Search for a specific band gap among crystals of space group P-4m2

The aim was to find, among 9 crystals of space group P-4m2, a crystal whose band gap is 1.082 eV to within 0.070 eV. Each candidate was calculated separately using PBEsol in FLEUR MaX-R8.1. These values refer to structures relaxed beforehand with PBE.

For guidance, the table gives the known mean atomic mass of every candidate.

```
candidate   mean atomic mass (u)
In2AsN                     79.64
Ga2SbAs                    84.03
Rb3K3Au2O2                 79.96
SiSnC2                     42.70
TaAlO4                     45.32
Al2SbAs                    62.66
B2SbAs                     54.58
In2SbAs                   106.58
MgZnO2                     30.42
```

For crystals of space group P-4m2, previous results indicate that the mean atomic mass and the band gap tend to move in opposite directions: where the mean atomic mass is higher, the band gap is mostly smaller. This informs the order of candidates. The calculation for MgZnO2, the first candidate, gives 1.807 eV. That is too high, so the next candidate should have a higher mean atomic mass: SiSnC2, at 42.70 u. It gave 1.046 eV. This crystal is therefore the one that was sought.